For Ir (fcc), the pressure is varied until the volume per atom reaches 14.096 Å³ within 0.030 Å³. Each run is an r2SCAN calculation in VASP. At present, the runs are limited to 0, 5, 10 and 20 GPa.

At 0 GPa, the starting run gives 14.292 Å³. It is known that pressure lowers the volume per atom. With the current value too high, the next setting is 5 GPa, and it gives 14.111 Å³. That result is close enough to 14.096 Å³, and the search stops after two runs.